## Searching crystals that contain titanium for a target shear modulus

The target is a shear modulus of 88 GPa, within 5 GPa. There are 10 crystals that contain titanium to choose from. Candidates are calculated one by one, using PET-OMat-S in UPET 0.3.1. Earlier calculations give the mean nearest-neighbour distance of each candidate. The table lists them.

```
candidate,structure,mean nearest-neighbour distance (Å)
Ti5Al10Co,P4mm,2.726
TiB,I4_1/amd,2.097
Ti2NbCN2,I4mm,2.123
ZrTiAl6,I4mm,2.789
TiSi3C4,P-4m2,1.917
HfTiCuSb3,Pmm2,2.844
TiWSnTe6,Cm,2.778
HfTi7Si8,Cm,2.495
Ti3Co3SiGe2,P-6,2.423
HfTiVN3,P-3m1,2.144
```

Among crystals that contain titanium, a larger mean nearest-neighbour distance mostly goes with a lower shear modulus. Earlier results show this. We use it to pick the next candidate.

The search begins with TiB. The shear modulus is 166 GPa. The result is above the target. A crystal with a larger mean nearest-neighbour distance is needed. Ti5Al10Co has a mean nearest-neighbour distance of 2.726 Å, and it gives 72 GPa. The value falls short. So the search moves to a smaller mean nearest-neighbour distance. Next is HfTi7Si8, with 2.495 Å. It yields 92 GPa. The value lies within the tolerance. The crystal we wanted has been found.